At which biaxial strain in the (0001) plane does the strain normal to the plane of Ca2N (R-3m) reach −0.36 %, within 0.03 %? Calculations with PBEsol in VASP 6.6.1 answer this. Calculations are available only at -1.5, -0.75, +0.75 and +1.5 %.

The first result, at −0.75 %, is 0.15 %. So far the result is too high, and a crystal that is stretched in a plane usually gets thinner across it. The search therefore continues with +0.75 %, giving −0.18 %. By a straight line through the last two points the target lies at about +1.57 %. The run at +1.5 %, nearest to it, gives −0.35 %. The search therefore ends, since the result is within the tolerance.